# Screening films that contain cadmium for a specified electron affinity

Calculations with PBE0@PBE in GPAW are used to find, among 12 films that contain cadmium, one whose electron affinity equals 3.074 eV within 0.030 eV. One candidate is calculated at a time. Prior to these calculations, all structures had been relaxed using PBE. The table below lists, for each candidate, the band gap obtained in earlier calculations.

| candidate | crystal structure | film | band gap (eV) |
|---|---|---|---|
| CdPbSeS(11-20) | R3m | 6.3 Å | 3.06 |
| ZnCdSeS(11-20) | P3m1 | 4.1 Å | 4.17 |
| Cd3Te2S(10-10) | – | 12 Å, S at the surface | 2.31 |
| CdZnS2(11-20) | R3m | 4.0 Å | 4.15 |
| ZnCd2SeS2(11-20) | P3m1 | 8.3 Å | 3.25 |
| Mg3CdO4(010) | C2/m | 7.7 Å | 2.99 |
| Cd2TeSe(11-20) | P3m1 | 9.1 Å | 2.82 |
| Zn2CdSe3(010) | Imm2 | 12.5 Å | 2.88 |
| ZnCdSe2(11-20) | P3m1 | 8.4 Å | 3.24 |
| ZnCdTe2(11-20) | R3m | 4.5 Å | 3.55 |
| Cd4SeS3(010) | Cm | 8.5 Å | 3.29 |
| CaCd2As2(11-20) | P-3m1 | 6.7 Å | 1.34 |

For films that contain cadmium, earlier results indicate that band gap and electron affinity mostly move in opposite directions. Candidates with a larger band gap are therefore expected to have a smaller electron affinity. The first calculation, for Cd3Te2S(10-10), yields 4.076 eV. To bring the result down, a crystal with a larger band gap is chosen, namely ZnCdSeS(11-20) at 4.17 eV, and it yields 3.067 eV. With this result the target of 3.074 eV is met within the tolerance, and this crystal is therefore the answer.